The goal: among 12 crystals that contain strontium, find an elastic constant C44 of 57 GPa. Within 3 GPa is fine. The elastic constant C44 comes from SevenNet-0, run in SevenNet, candidate by candidate. Here is what earlier calculations give for the formation energy of each candidate.

```json
[
  {"candidate": "Sr2TiPbO6", "structure": "Fm-3m", "formation energy (eV/atom)": -2.40},
  {"candidate": "Sr2SbF", "structure": "P4/mmm", "formation energy (eV/atom)": -2.04},
  {"candidate": "Sr2TiPbO6", "structure": "P4mm", "formation energy (eV/atom)": -2.41},
  {"candidate": "Sr3LaSi8", "structure": "R32", "formation energy (eV/atom)": -0.42},
  {"candidate": "Sr2NbAlO6", "structure": "P4/mmm", "formation energy (eV/atom)": -2.93},
  {"candidate": "Sr2Mn2ZnSn3", "structure": "I4mm", "formation energy (eV/atom)": -0.13},
  {"candidate": "SrRuO3", "structure": "P4/mbm", "formation energy (eV/atom)": -1.79},
  {"candidate": "Sr2HfTiO6", "structure": "P4/mmm", "formation energy (eV/atom)": -3.28},
  {"candidate": "SrPbO3", "structure": "cubic perovskite", "formation energy (eV/atom)": -1.64},
  {"candidate": "Sr2NbSnO6", "structure": "P4/mmm", "formation energy (eV/atom)": -2.50},
  {"candidate": "SrCaSn2O6", "structure": "P4/mmm", "formation energy (eV/atom)": -2.17},
  {"candidate": "BaSr2Ti3O9", "structure": "P-3m1", "formation energy (eV/atom)": -3.16}
]
```

We look at earlier results for crystals that contain strontium. Those with a higher formation energy mostly show a lower elastic constant C44. So we choose with that in mind.

We start with Sr2Mn2ZnSn3. Its elastic constant C44 comes out at 15 GPa. That's below the target. We go for a lower formation energy: SrRuO3, with −1.79 eV/atom. Result: 56 GPa. That is within the tolerance of the target. So we have found it, after two runs.